Among 12 crystals that contain sulfur, one with a maximum atomic spin moment of 4.7 μB, within 0.1 μB, is sought. The maximum atomic spin moment is calculated for one candidate at a time at the PBE+U level with VASP. Values of the volume per atom from earlier calculations are given below for all candidates.

\begin{tabular}{lrr}
\hline
candidate & structure & volume per atom (Å³) \\
\hline
Li2FeS2O8 & P2\_1/c & 12.3 \\
NaMn2InS4 & I-42m & 25.1 \\
Cr2SO4F2 & C2/c & 12.9 \\
KFeS2O8 & C2/m & 14.6 \\
NiS2O5 & C2/c & 12.9 \\
EuHgSnS4 & Pnn2 & 26.8 \\
K2CoS2O6 & C2/m & 14.2 \\
Sr2CrSO6 & I4/m & 11.6 \\
Fe3SO6 & R3 & 12.5 \\
V2CdS2O10 & Fddd & 12.2 \\
V2S3O10 & C2/c & 12.6 \\
RbMnSO4 & P2\_1/c & 18.4 \\
\hline
\end{tabular}

For crystals that contain sulfur, it is known from earlier results that the maximum atomic spin moment is mostly larger where the volume per atom is larger. This relation is applied when candidates are chosen.

NiS2O5 is calculated first and gives 1.8 μB.

The result lies below the target, and the next candidate is therefore EuHgSnS4, whose volume per atom is larger at 26.8 Å³. A value of 6.7 μB is obtained.

A smaller volume per atom is sought next because the value is too high, and RbMnSO4, with a volume per atom of 18.4 Å³, gives 4.7 μB.

The target of 4.7 μB is thus met by this crystal, and no further candidates were examined.